**Finding the pressure that gives AuCl3 (P2_1/c) a chosen density**

For AuCl3 (P2_1/c), the task is to find the pressure at which the density equals 5.7 g/cm³ to within 0.1 g/cm³. The runs below are rev-vdW-DF2 calculations done in Quantum ESPRESSO 7.5. The runs can only be made at the following settings: 0, 2, 4 and 8 GPa.

We start at 0 GPa. This gives 4.8 g/cm³.

At this point the value is too low. It is known that pressure raises the density, so the search moves to 4 GPa. The result there is 5.7 g/cm³. This is within the tolerance, so the search ends after two runs.